This search goes through 15 crystals that contain silver looking for an elastic constant C11 of 125.77 GPa, within 3.00 GPa. We run PBE in GPAW 26.7.0 on one candidate at a time.

We already have the formation energy for all candidates from earlier work, as follows.

| candidate | structure | formation energy (eV/atom) |
|---|---|---|
| AgAu | R-3m | -0.05 |
| CuAgCl2 | P3m1 | -0.43 |
| Li2AlAg | Heusler | -0.16 |
| NbAg3S4 | P-43m | -0.51 |
| ZnAg2SiSe4 | I-4 | -0.38 |
| BaAgBi | P6_3/mmc | -0.68 |
| CdAg | CsCl type | -0.06 |
| Ag2SnAs2S6 | P-3 | -0.16 |
| Li2Ag | P6/mmm | -0.18 |
| Ag3SI | R3 | -0.13 |
| MgAg3 | Cu3Au type | -0.17 |
| Cu3AgSO | R3m | -0.22 |
| TiAg | CsCl type | 0.12 |
| ZrZnAgC2 | I-4m2 | 0.45 |
| InAg3 | Cu3Au type | -0.04 |

Earlier results for crystals that contain silver show that those with a higher formation energy mostly have a higher elastic constant C11. We use this to guide the choice. Starting with Cu3AgSO, we get an elastic constant C11 of 60.51 GPa. The value is too low, so we went for ZrZnAgC2, which has a higher formation energy of 0.45 eV/atom. It gives 130.97 GPa. That is too high, so we moved to a crystal with a lower formation energy: TiAg, at 0.12 eV/atom. It gives 125.38 GPa. This crystal meets the target of 125.77 GPa, which completes the search.